Question: which of 10 films with (100) faces reaches an ionisation energy of 1.63 eV, to within 0.10 eV? Candidates are run one after another with PBEsol in CP2K. These calculations start from structures that were relaxed with HSE06 beforehand.

From earlier calculations, the candidates have the following values of band gap:

```
candidate,crystal structure,film,band gap (eV)
ZnCd4Te4Se(100),I-4m2,6.7 Å,1.296
Ba2Cu2O3(100),C2/m,6.5 Å,1.607
Zn2GeSnAs4(100),I-4,11.5 Å,0.514
Cd4HgTe4Se(100),Imm2,4.5 Å,1.970
TaZn2N3(100),Cmc2_1,9.7 Å,2.291
CdHg2Se2S(100),Cmc2_1,12.8 Å,0.771
SrAlGaSe4(100),P4/nbm,15.3 Å,1.895
HfO2(100),P2_1/c,10.0 Å,3.744
TeO2(100),P2_12_12_1,10.7 Å,2.718
Sr3SiO(100),Pnma,10.6 Å,0.266
```

The choice is guided by earlier results for films with (100) faces, where the ionisation energy is mostly higher when the band gap is larger. A first calculation for ZnCd4Te4Se(100) gives an ionisation energy of 5.20 eV. Too high. We move to a smaller band gap and try Sr3SiO(100) (0.266 eV), which gives 1.70 eV. That matches the target of 1.63 eV, so the search ends here.